Among 16 films that contain silicon, a crystal with a work function of 4.389 eV within 0.040 eV is sought. The candidates are calculated one after another with PBEsol in GPAW. For each candidate, the mean nearest-neighbour distance obtained in earlier calculations is given in the table below.

```
candidate,crystal structure,film,mean nearest-neighbour distance (Å)
HfSi2(100),Cmcm,3.7 Å,2.465
ScHfSi(11-20),P6_3/mmc,4.7 Å,2.828
Ti2Ga3Si3(100),–,"8 Å, Si at the surface",2.606
Fe2SiGe(010),Pmn2_1,5.5 Å,2.373
TiSi(001),Pnma,9.9 Å,2.452
NiPtSiGe(100),Pmn2_1,3.5 Å,2.364
TiIrSi2(010),P2_1/m,6.0 Å,2.410
TiPdSi2(110),Pmc2_1,8.8 Å,2.457
TaSiGe(0001),P3_212,4.4 Å,2.547
Si2GeC(100),Pmn2_1,5.1 Å,2.002
CoNiSi4(11-20),R-3m,3.8 Å,2.285
MoSiGe(010),Fdd2,4.4 Å,2.518
Re2SiGe(001),P2_1,9.7 Å,2.426
CoCuSi4(11-20),R-3m,5.8 Å,2.323
TiTa2Si6(001),C222,19.7 Å,2.562
Sc2Pt3Si2(010),Pbam,4.3 Å,2.519
```

Among films that contain silicon, a larger mean nearest-neighbour distance has been found in earlier results to go mostly with a smaller work function, and the selection was guided accordingly.

1. For NiPtSiGe(100), the first crystal calculated, the work function comes out as 4.857 eV.
2. The result lies above the target. Accordingly, TaSiGe(0001), whose mean nearest-neighbour distance of 2.547 Å is larger, is calculated next and gives 4.387 eV.

This crystal meets the target within the tolerance and is thus the one being looked for.